## Candidate search for a specified effective electron mass among crystals that contain antimony

Among 9 crystals that contain antimony, a crystal with an effective electron mass of 0.912 mₑ, within 0.010 mₑ, was sought. Candidates were calculated one after another using PBEsol in VASP. Before these calculations, the structures had been relaxed with PBE. The following values of band gap, one per candidate, came from earlier calculations.

```
candidate,band gap (eV)
InCd2SbS4Br2 (Cm),1.239
TaSbO5 (I4mm),1.759
Ga7Sb3AsP3 (R3),0.368
Zn3Sb2O8 (C2/c),1.314
Ga7Sb3P4 (R3),0.553
Al5BiSb4 (I-4m2),0.828
Sr4Sb2O (I4/mmm),0.936
Al6BiSb5 (P-4m2),0.887
BiSbTe2S (C2/m),0.388
```

In earlier results for crystals that contain antimony, a larger effective electron mass was mostly found where the band gap was larger. This trend guided the search. The first candidate was Al6BiSb5, with an effective electron mass of 0.058 mₑ. Being too low, the value called for a crystal with a larger band gap. TaSbO5, at 1.759 eV, was chosen and gave 0.916 mₑ. This crystal was accepted as the one sought, which ended the search.